The aim is to find which of 13 crystals that contain titanium has a shear modulus of 61.8 GPa, to within 2.0 GPa. The shear modulus is calculated for one candidate at a time with MACE-MPA-0 in MACE. Each candidate's volume per atom is already known from earlier work and is given in the table below.

\begin{tabular}{lr}
\hline
candidate & volume per atom (Å³) \\
\hline
YTiAl2O6 (P4/mmm) & 9.9 \\
TiCo6SiGe5 (P6mm) & 12.9 \\
Ca2ZrTiO6 (P4/mmm) & 13.1 \\
TiRu (CsCl type) & 14.6 \\
TiAlNiRu (P4mm) & 13.5 \\
Ti4CrMoN6 (C2/m) & 9.4 \\
Sr2TiReO6 (Fm-3m) & 12.6 \\
TiSi2GeO8 (C2) & 16.7 \\
Ti3VCN3 (Amm2) & 9.4 \\
TiNbAl2Co2Pt2 (Pmmm) & 14.2 \\
TiCO4 (I4\_1/amd) & 8.7 \\
Ba2TiPbO6 (P4mm) & 15.0 \\
TiNb2Re (P2/m) & 16.8 \\
\hline
\end{tabular}

For crystals that contain titanium, previous results suggest that the shear modulus is mostly lower when the volume per atom is larger, and the candidates are chosen with this in mind.

First, Ti4CrMoN6 is calculated: 116.2 GPa. The value is above the target. The next candidate has a larger volume per atom: Ca2ZrTiO6, at 13.1 Å³, which gives 85.8 GPa. On a linear estimate, the target corresponds to a volume per atom near 16.0 Å³. Among the remaining crystals TiSi2GeO8 is closest, at 16.7 Å³, and its result is 26.7 GPa. Drawing a straight line through the two latest results gives a volume per atom of about 14.6 Å³. TiRu, with 14.6 Å³, is the nearest of those remaining and gives 101.9 GPa. A straight line through the last two results puts the target at a volume per atom of about 15.7 Å³. Of the candidates left, Ba2TiPbO6 comes nearest (15.0 Å³), and it gives 60.2 GPa. With this result the crystal sought has been found, and the search ends.